Using PBEsol in GPAW, I searched for the pressure at which the calculated mean nearest-neighbour distance of AlN (wurtzite) equals 1.867 Å to within 0.003 Å. Calculations can be carried out only at the following settings: 0, 5, 10 and 20 GPa.

The first run, at 0 GPa, gave 1.896 Å. The value obtained so far was too high. Since pressure usually brings the atoms closer together, I chose 5 GPa as the next setting, which gave 1.881 Å. A straight line through the last two runs reaches the target at about 9.7 GPa. The nearest available setting is 10 GPa, which gave 1.868 Å. This meets the target: at 10 GPa the value is 1.868 Å, reached after three runs.